Among 9 crystals of space group Im-3m, one is sought whose volume per atom equals 10.2 Å³, to within 0.5 Å³. Candidates are calculated one after another with r2SCAN, using VASP 6.6.1.

The table below gives the mean atomic mass, known in advance, for every candidate.

```
candidate     mean atomic mass (u)
NbV3Rh12                     92.54
Ga7Pd3                       80.73
TeS3                         55.95
In7Pd3                      112.30
La3ScAl4O12                  38.08
Ca12Si3SnO4                  37.39
Hg4Pt                       199.49
Cs4CdPb3Br12                111.22
Al7Pd3                       50.81
```

The choice of candidates rests on earlier findings for crystals of space group Im-3m, according to which their mean atomic masses and volumes per atom mostly increase together. Starting with In7Pd3, the calculated volume per atom amounts to 21.5 Å³. This result is too high, so a crystal with a lower mean atomic mass is taken next: La3ScAl4O12, whose mean atomic mass is 38.08 u. It gives 10.5 Å³. This crystal thus satisfies the condition of the search, which ends here.